### Finding the pressure that gives SrCaZr2O6 (Imm2) a desired change in volume per atom

The question here is at which pressure the change in volume per atom of SrCaZr2O6 (Imm2) reaches -5.9 %, within 0.4 %. Calculations with SevenNet-0+D3(BJ) in SevenNet are used to answer it. Calculations are available only at the following settings: 5, 10, 15 and 20 GPa.

We begin at 15 GPa and obtain -8.1 %. The value is too low, and the direction to move is not yet known, so a second run follows at 10 GPa. It yields -5.7 %. This is within the tolerance, so the search ends here after two runs. An interpolation between the runs places the exact value of -5.9 % at roughly 10.42 GPa.